The aim was to find the biaxial strain in the (001) plane at which Al2GaInSb2As2 (Pm) attained a volume per atom of 27.897 Å³ within 0.100 Å³. Calculations were performed with r2SCAN in VASP. Only the settings -2.4, -1.2, 0, +1.2 and +2.4 % were available for the calculations.

At 0 %, the initial run resulted in 27.455 Å³. The next step followed from the fact that stretching a crystal usually gives it more volume. Given that the value so far was too low, +1.2 % was evaluated and produced 27.945 Å³. The result was accordingly accepted as matching the target of 27.897 Å³, and the search was stopped.